Which of 11 crystals that contain tungsten reaches a formation energy of -0.4864 eV/atom, within 0.0900 eV/atom? To answer this, the formation energy is calculated with PBEsol in GPAW 26.7.0, one candidate after another. Previous calculations supply the mean nearest-neighbour distance of all candidates considered here, which are listed in the following table.

| candidate | structure | mean nearest-neighbour distance (Å) |
|---|---|---|
| TiNbW2O8 | Pmmm | 1.98 |
| TaPt2WTe8 | P2/m | 2.70 |
| CuW3 | Cu3Au type | 2.75 |
| Ta2WB6 | R-3m | 1.96 |
| W2Mo2Si7Ge | Pm | 2.59 |
| Ti3WO8 | Cmmm | 1.95 |
| Ta2WMoP4 | P3m1 | 2.47 |
| Mg2WB6 | P6/mmm | 1.97 |
| Pd3W3SiGe2 | P-6 | 2.46 |
| NbWO5 | Amm2 | 1.91 |
| TaW2C2 | P6_3/mmc | 2.12 |

For crystals that contain tungsten, earlier results indicate that a larger mean nearest-neighbour distance mostly comes with a higher formation energy. This relation is used to direct the search.

The first candidate is CuW3, and its formation energy is calculated to be 0.2923 eV/atom.

Since this is too high, a crystal with a smaller mean nearest-neighbour distance is taken next: Ta2WMoP4, with a mean nearest-neighbour distance of 2.47 Å, which gives -0.8131 eV/atom.

The last two results, joined by a straight line, point to a mean nearest-neighbour distance of about 2.55 Å. The search therefore continues with W2Mo2Si7Ge, whose mean nearest-neighbour distance of 2.59 Å is the closest among those left, and obtains -0.4656 eV/atom.

This is accordingly the crystal that the search set out to find.